We look for the share of La replaced by Sc at which LaLuS3 (Pnma) has a band gap of 2.08 eV, within 0.03 eV, and run PBEsol calculations in GPAW 26.7.0 to find it. For this question, the data set offers runs at 0, 25, 50, 75 and 100 % and nowhere else.

A first run at 75 % returns 1.51 eV.

Since the value is too low and one run gives no direction, the next run goes to 50 %. It returns 1.78 eV.

A straight line through the last two runs reaches the target at about 22 %. The nearest available setting is 25 %, which gives 1.79 eV.

The result approaches the target but stops short, so we push on to 0 % and get 2.08 eV.

This value falls within the tolerance of the target, so the search ends here after four runs.

The table below lists every run described above, in the order we made them.

| share replaced (%) | band gap (eV) |
|---|---|
| 75 | 1.51 |
| 50 | 1.78 |
| 25 | 1.79 |
| 0 | 2.08 |